The density is to be calculated with WC in SIESTA, one crystal at a time, until one of 14 crystals of space group P6_3/mmc is found with a value of 7.6 g/cm³, within 0.3 g/cm³. As a guide, the mean atomic mass of each candidate, already known, is listed in the following table.

```
candidate  mean atomic mass (u)
CuSe                       71.3
Ba3AgN                    106.8
GeO2                       34.9
Li3N                        8.7
NaCuAs                     53.8
BaAgBi                    151.4
SrCuSb                     91.0
HfTiSi                     84.8
In                        114.8
AlSn2N                     69.6
Li3Sb                      35.6
Hf2InC                    121.0
Cu3Sn                      77.3
BaAgAs                    106.7
```

A guide for the search comes from earlier results for crystals of space group P6_3/mmc. Within this group, a higher mean atomic mass mostly goes with a higher density.

1. We start with BaAgAs. Its density comes out as 6.6 g/cm³.
2. Because the last result falls short of the target, Hf2InC is taken next for its higher mean atomic mass of 121.0 u. Its result is 11.6 g/cm³.
3. A linear estimate from the last two results places the target near a mean atomic mass of 109.6 u. The closest remaining candidate is Ba3AgN, with 106.8 u, which yields 5.6 g/cm³.
4. A straight line through the last two results puts the target at a mean atomic mass of about 111.5 u. Of the remaining candidates, In comes nearest (114.8 u), and it gives 7.4 g/cm³.

That is within the tolerance, so this is the crystal the search was meant to find.